Candidates come from a set of 12 crystals of four elements, and revTPSS calculations in VASP give the band gap of each in turn until one reaches 1.84 eV, within 0.20 eV. Before these calculations, we relax all crystal structures with PBE. The mean atomic mass of each candidate is already known and appears in the table below.

| candidate | structure | mean atomic mass (u) |
|---|---|---|
| KTi2BiO6 | P4/mmm | 44 |
| MgScGaO4 | R3m | 29 |
| Cd2CoTeO6 | Fm-3m | 51 |
| SrCaTi2O6 | P4/mmm | 32 |
| CsNiP3O9 | R3 | 31 |
| Mg2HfGeO6 | R3 | 40 |
| Al5CuWMo | P4/mmm | 60 |
| Y2AlIn2N5 | Imm2 | 50 |
| Al2Ga3InP6 | Cm | 47 |
| Na2Al2SiGe | P4mm | 33 |
| ZrHf2VO8 | Pmm2 | 52 |
| MgZrAl2O6 | R32 | 27 |

Earlier results for crystals of four elements show that those with a higher mean atomic mass mostly have a smaller band gap. This guides the choice of the next candidate.

A calculation on Mg2HfGeO6 opens the search and returns 3.84 eV.

This is too high, so the next candidate has a higher mean atomic mass: Cd2CoTeO6, at 51 u. It gives 0.00 eV.

A straight line through the last two results puts the target at a mean atomic mass of about 46 u. Of the remaining candidates, Al2Ga3InP6 comes nearest (47 u) and gives 1.48 eV.

A linear estimate from the last two results points to a mean atomic mass near 46 u. The closest remaining candidate is KTi2BiO6, at 44 u, and it yields 1.91 eV.

This crystal matches the target of 1.84 eV, so no further candidate is needed.